This section searches 14 crystals that contain strontium for a crystal with a Sommerfeld coefficient of 0.9 mJ/(K²·mol of atoms), to within 0.1 mJ/(K²·mol of atoms). Each candidate in turn is calculated in w2dynamics with PBEsol+DMFT. Geometries were taken from an earlier relaxation with r2SCAN. DMFT describes the paramagnet at 600 K.

Values of the maximum instantaneous d-shell moment, known from earlier calculations, are available for all candidates and are gathered below.

```
candidate                  max. instantaneous moment of a d shell (μB)
Sr2CuS3 (Immm)                                                   0.377
SrRhGe3 (I4mm)                                                   1.136
Sr2NiCuP2 (P-6m2)                                                0.954
SrNi2O6 (P-31m)                                                  1.255
Sr2CuSO2 (Immm)                                                  0.498
BaSrCu6O8 (Immm)                                                 0.909
Sr3Ca3V4O14 (Cmmm)                                               1.630
Sr2CuO3 (Immm)                                                   0.759
SrCu3O4 (Cmmm)                                                   0.910
SrRuO3 (cubic perovskite)                                        1.785
BaSrCuO3 (Pmmm)                                                  0.903
SrCaNi8Sn4 (I422)                                                0.956
SrCuPbO3 (C2/c)                                                  0.702
SrRu2O6 (P-31m)                                                  1.865
```

Previous results for crystals that contain strontium indicate that a larger maximum instantaneous d-shell moment mostly comes with a larger Sommerfeld coefficient. Candidates are chosen with this in mind.

For Sr2CuO3, the first candidate, the calculation gives 0.5 mJ/(K²·mol of atoms). Being too low, the value points to a larger maximum instantaneous d-shell moment. Accordingly, BaSrCuO3 (0.903 μB) is calculated next, giving 0.6 mJ/(K²·mol of atoms). Drawing a straight line through the last two points, one expects the target at a maximum instantaneous d-shell moment of roughly 1.335 μB. The nearest remaining crystal is SrNi2O6, with 1.255 μB, which yields 2.9 mJ/(K²·mol of atoms). According to a straight line through the two most recent results, the target corresponds to a maximum instantaneous d-shell moment of about 0.949 μB. Of the crystals not yet calculated, Sr2NiCuP2, with 0.954 μB, lies nearest, and it gives 0.9 mJ/(K²·mol of atoms). This crystal is the one sought, and the search ends after four runs.